Using HSE06@PBE in GPAW, I calculated the minimum direct gap for one candidate at a time, to find which of 14 crystals of space group P4/nmm that contain fluorine reaches 6.52 eV within 0.20 eV. The crystal structures had been relaxed beforehand with PBEsol. For all candidates the mean atomic mass was already available, as follows:

\begin{tabular}{lr}
\hline
candidate & mean atomic mass (u) \\
\hline
LaSF & 63 \\
CaAgTeF & 74 \\
SrBrF & 62 \\
CaClF & 32 \\
SrCdAsF & 73 \\
LaOF & 58 \\
BaAgTeF & 98 \\
PbBrF & 102 \\
BaSrF4 & 50 \\
ZnPbPF & 81 \\
SrCdSbF & 85 \\
SrIF & 78 \\
PbClF & 87 \\
SrCdBiF & 107 \\
\hline
\end{tabular}

In earlier results for crystals of space group P4/nmm that contain fluorine, the mean atomic masses and minimum direct gaps mostly move in opposite directions, a higher mean atomic mass going with a smaller minimum direct gap. I used this when choosing among the candidates.

I began with PbBrF, whose minimum direct gap came out as 3.43 eV. The result being too low, the next candidate was SrIF, which has a lower mean atomic mass (78 u). It gave 5.48 eV. From a linear estimate through the last two results, a mean atomic mass of about 66 u would be needed. The nearest candidate left was LaSF, at 63 u, giving 2.49 eV. Against the rule of thumb, LaSF took the value away from the target, which shows that the mean atomic mass is not all that counts. The search continued from there. To bring the value up, the next crystal needed a lower mean atomic mass. I took CaClF, with 32 u, and the result was 7.33 eV. The result being too high, the next candidate was BaSrF4, which has a higher mean atomic mass (50 u). It gave 8.97 eV. With BaSrF4 the result moved the wrong way, contrary to expectation from the mean atomic mass. Other factors evidently play a part, and I carried on with the search. As the value was too high, I moved to SrBrF, whose mean atomic mass of 62 u is higher. It gave 6.41 eV. This crystal is therefore the one sought, found after six runs.